Among 8 crystals of space group P-4m2 that contain oxygen, we look for one with a formation energy within 0.070 eV/atom of −1.855 eV/atom. Calculations with WC in SIESTA 5.4.2 are run for one candidate at a time.

Earlier calculations give the volume per atom of each candidate, as listed in the table below.

| candidate | volume per atom (Å³) |
|---|---|
| MgCdO2 | 14.144 |
| ZnCdO2 | 13.952 |
| LuTaO4 | 11.047 |
| ZrHfO4 | 11.024 |
| MgZnCd2O4 | 14.003 |
| BiVO4 | 11.713 |
| ZrTiO4 | 10.432 |
| ZrGeO4 | 10.653 |

The choice is guided by earlier results for crystals of space group P-4m2 that contain oxygen, in which a larger volume per atom mostly comes with a higher formation energy.

1. Our first choice is ZrHfO4, and its formation energy is −3.647 eV/atom.
2. Too low. A larger volume per atom should help, so the next candidate is MgCdO2, with a volume per atom of 14.144 Å³. It gives −1.870 eV/atom.

This crystal meets the target of −1.855 eV/atom within the tolerance, so it is the one we wanted.